On the biaxial strain in the (0001) plane at which CrWSe2S2 (P3m1) attains a set mean nearest-neighbour distance

Target: a mean nearest-neighbour distance of 2.382 Å for CrWSe2S2 (P3m1), within 0.001 Å, reached by adjusting the biaxial strain in the (0001) plane. Each run is a PET-MAD-S 1.6+D3(BJ) calculation in UPET. Runs are restricted to the settings -3, -2, -1 and 0 %.

The search begins at 0 %, which gives 2.389 Å. So far the result is too high. It is known that stretching a crystal usually moves its atoms apart. The next setting was therefore −1 %, which gave 2.382 Å. The target of 2.382 Å is met within the tolerance. The search is complete after two runs.